This entry searches for the strain along [0001] under uniaxial stress at which HfN (NiAs type) has a mean nearest-neighbour distance of 2.2522 Å, within 0.0010 Å. All runs use PET-MAD-S 1.6 in UPET. Runs are available only at -1.6, -0.8, 0, +0.8 and +1.6 %.

Run 1 at 0 % gives 2.2612 Å. The value is too high, and stretching a crystal usually moves its atoms apart. So -0.8 % comes next. It gives 2.2568 Å. A linear estimate from the last two runs puts the target at about -1.64 %. The next run is at -1.6 %, the nearest setting. Result: 2.2524 Å. This is within the tolerance. The search ends.